I searched for the thickness of a film with (001) faces at which the calculated work function of TiSi2 (Fddd) equals 3.789 eV within 0.007 eV. All runs used r2SCAN in VASP. The geometry of each crystal comes from a prior relaxation with PBEsol. Only a fixed set of settings could be run, namely 6.4, 8.5, 10.6 and 12.7 Å.

The starting point was 10.6 Å, where the value came out as 3.680 eV.

The value was too low. Since one run alone does not indicate the direction, a second run followed at 12.7 Å, giving 3.651 eV.

The last step went the wrong way, so I moved to 8.5 Å, on the other side, which gave 3.693 eV.

That step moved toward the target without reaching it. The next run, further on at 6.4 Å, gave 3.787 eV.

Since this value lies within the tolerance, no further runs were needed, and the search took four runs in total.